Crystals of space group P-3m1 screened by Young's modulus

Which of 10 crystals of space group P-3m1 has a Young's modulus of 121.7 GPa, within 3.0 GPa? We calculate the Young's modulus with r2SCAN+D3(BJ) in the unnamed code, one candidate at a time.

The following table collects the formation energy of the candidates, as obtained in earlier calculations.

```
candidate   formation energy (eV/atom)
Y2O3                           -3.8847
ScGaAu2S4                      -0.9985
ScGaAu2O4                      -1.8743
PtTeSe                         -0.4000
ZrTeSe                         -1.3114
PdTeSe                         -0.3100
LuInCu2O4                      -1.9487
ScInCu2O4                      -1.9644
NbTeSe                         -0.7121
ScGaAu2Se4                     -0.7498
```

For crystals of space group P-3m1, earlier results suggest that the Young's modulus is mostly lower where the formation energy is higher. We use this as a guide.

PtTeSe is the first candidate. Its result is 80.6 GPa.

The result is too low. Going to a lower formation energy leads us to ZrTeSe (formation energy -1.3114 eV/atom), with a result of 50.7 GPa.

ZrTeSe does not follow the rule of thumb, since its result lies further from the target. So the formation energy is not all that counts, and the search continues. Since the result is below the target, the next candidate should have a lower formation energy. We choose Y2O3 (-3.8847 eV/atom), which gives 147.0 GPa.

The result lies above the target, so we pick ScInCu2O4, whose formation energy of -1.9644 eV/atom is higher. Its result is 119.6 GPa.

This crystal meets the target within the tolerance, and no further candidates need to be checked.